**Density of ZrWSn2S4 (P-6m2) as a function of biaxial strain in the (0001) plane**

At what biaxial strain in the (0001) plane is the density of ZrWSn2S4 (P-6m2) equal to 5.95 g/cm³, within 0.01 g/cm³? rev-vdW-DF2 calculations in VASP give the answer. The available settings are 0, +0.75, +1.5 and +2.25 %, and no others can be run.

A run at +1.5 % yields 5.88 g/cm³. +0.75 % comes next, because stretching a crystal usually lowers its density and the value so far is too low. It gives 5.95 g/cm³. This is within the tolerance of the target, so the search ends.